This section determines the share of Zn replaced by Be that brings the mean nearest-neighbour distance of ZnTe (zinc blende) to 2.492 Å within 0.010 Å. The calculations use PBEsol in GPAW. We can run the calculation only at 0, 25, 50, 75 and 100 %.

A first calculation at 25 % returns 2.519 Å. We are above the target but cannot yet tell which way to move, so we calculate at 0 % as well. This gives 2.621 Å. The previous step moves away from the target. We therefore run at 50 %, on the opposite side, and obtain 2.494 Å. With this value inside the tolerance, the search stops. It takes three runs in all.